A wanted electron affinity among films with (110) faces

One candidate at a time, PBEsol calculations in GPAW 26.7.0 give the electron affinity of 10 films with (110) faces until one reaches 1.089 eV, within 0.200 eV.

Earlier calculations give the band gap of each candidate:

| candidate | crystal structure | film | band gap (eV) |
|---|---|---|---|
| Rb2NiF6(110) | Fm-3m | 11.9 Å | 1.5 |
| Li3Ag2I5(110) | – | 10 Å, Ag at the surface | 1.7 |
| Sn2SeS3(110) | Imm2 | 5.2 Å | 1.0 |
| HfSiO4(110) | I4_1/amd | 4.6 Å | 4.0 |
| CsI(110) | CsCl type | 9.6 Å | 3.4 |
| TaBO4(110) | I4_1/amd | 4.4 Å | 2.9 |
| TiO2(110) | C2/m | 10.7 Å | 2.8 |
| NaF(110) | rock salt | 9.8 Å | 5.0 |
| HfSnS4(110) | Imma | 10.2 Å | 1.1 |
| C(110) | diamond | 22.7 Å, H-capped | 2.0 |

In earlier results on films with (110) faces, band gaps and electron affinities mostly move in opposite directions: a larger band gap, a smaller electron affinity. That guides the choice. To begin, CsI(110) was calculated. It gives 1.549 eV. The last result is above the target, so the search moves to a larger band gap. HfSiO4(110), with 4.0 eV, gives 3.849 eV. The result for HfSiO4(110) moved away from the target, against the rule of thumb. Band gap is not all that counts. To bring the value down, the next candidate has a larger band gap: NaF(110) (5.0 eV). It returns 1.275 eV. Done in three runs: this crystal is the one that was looked for.